This search looks for the biaxial strain in the (100) plane at which the volume per atom of Hf2TiRuO8 (P2) comes to 11.75 Å³, within 0.01 Å³, using MACE-MPA-0 in MACE 0.3.16. Our setup supports runs at 0, +0.75, +1.5 and +2.25 % only.

We start at 0 % and obtain 11.60 Å³.

Because stretching a crystal usually gives it more volume, a result that is too low points to +1.5 % as the next setting. That run gives 11.74 Å³.

The run at +1.5 % gives 11.74 Å³, which meets the target of 11.75 Å³. The search takes two runs.